### The band gap of crystals of space group P-4m2: a screening study

To identify which of 13 crystals of space group P-4m2 has a band gap of 1.7 eV, within 0.1 eV, candidates are calculated singly with rSCAN in GPAW. Prior to these calculations, the structures were relaxed with r2SCAN.

For every candidate, the mean atomic mass is known in advance, as listed here.

| candidate | mean atomic mass (u) |
|---|---|
| Cd2TeSe | 107.8 |
| InCuSe2 | 84.1 |
| LaNbO4 | 49.3 |
| Si3Ge | 39.2 |
| SiC3 | 16.0 |
| AlAgSe2 | 73.2 |
| InAuSe2 | 117.4 |
| SiSn3 | 96.1 |
| GeSn2C | 80.5 |
| Ga3BP2N2 | 38.7 |
| Hf4Ti2SiGeO16 | 48.6 |
| AlAgTe2 | 97.5 |
| ScNbO4 | 33.6 |

As a guide, earlier data on crystals of space group P-4m2 show that the band gap is mostly smaller for those whose mean atomic mass is higher.

For GeSn2C, the first candidate, the band gap comes out as 0.0 eV. This is below the target, so the next candidate has a lower mean atomic mass: ScNbO4, with a mean atomic mass of 33.6 u. It gives 2.3 eV. The linear estimate from the last two results is a mean atomic mass of about 45.8 u. Hf4Ti2SiGeO16, with 48.6 u, is the nearest remaining candidate. Its result is 4.3 eV. The result for Hf4Ti2SiGeO16 moved away from the target, contrary to the working rule, so the mean atomic mass does not determine the outcome alone. The search continues. Since the value exceeds the target, a crystal with a higher mean atomic mass is chosen next. This is AlAgSe2, at 73.2 u, which gives 1.3 eV. With the result too low, the search turns to a lower mean atomic mass. LaNbO4, with 49.3 u, gives 1.7 eV. The search ends here, since this crystal meets the target within the tolerance.